# Transverse speed of sound as a criterion for choosing among crystals of two elements

The aim is to identify, among 12 crystals of two elements, a crystal with a transverse speed of sound within 0.07 km/s of 1.97 km/s. The transverse speed of sound is obtained with PET-OMat-S in UPET for a single candidate at a time. Known in advance for all candidates is the mean atomic mass, as listed here:

| candidate | mean atomic mass (u) |
|---|---|
| BaSe (rock salt) | 108.15 |
| Cu3Pt2 (R-3m) | 116.16 |
| Al5Ni (P2/m) | 32.27 |
| Co3Cu (P-6m2) | 60.09 |
| La2Ag17 (R-3m) | 111.14 |
| CaPd2 (cubic Laves) | 84.31 |
| MnFe3 (R-3m) | 55.62 |
| Ge5Pb3 (Pmm2) | 123.09 |
| ZrC (rock salt) | 51.62 |
| SnSe (rock salt) | 98.84 |
| Ni2Pd (C2/c) | 74.60 |
| CuSn2 (fluorite) | 100.32 |

The choice follows a trend seen in earlier results for crystals of two elements, in which a higher mean atomic mass mostly goes with a lower transverse speed of sound.

The search begins with CuSn2. Its transverse speed of sound is calculated to be 1.50 km/s. A lower mean atomic mass is called for, as the last value was too low. For CaPd2, with a mean atomic mass of 84.31 u, the calculation gives 2.22 km/s. The last two results, joined by a straight line, suggest a mean atomic mass of about 89.87 u. Among the candidates not yet calculated, SnSe (98.84 u) is closest. It gives 1.95 km/s. This value agrees with the target of 1.97 km/s within the tolerance, so this crystal is the one sought.